The aim here is to find at which pressure the density of states near the Fermi level of VInSnC (P3m1) comes to 0.676 states/eV per atom, within 0.004 states/eV per atom. I answer this with PBE calculations in GPAW. Calculations can be carried out only at the following settings: 0, 0.5, 1, 1.5 and 2 GPa.

The initial calculation at 0 GPa resulted in 0.707 states/eV per atom.

Starting from an extreme setting gave a value that was too high. With every remaining setting on one side, 0.5 GPa was tried next, and the result was 0.676 states/eV per atom. This is close enough to 0.676 states/eV per atom to fall within the tolerance, so no further runs were needed.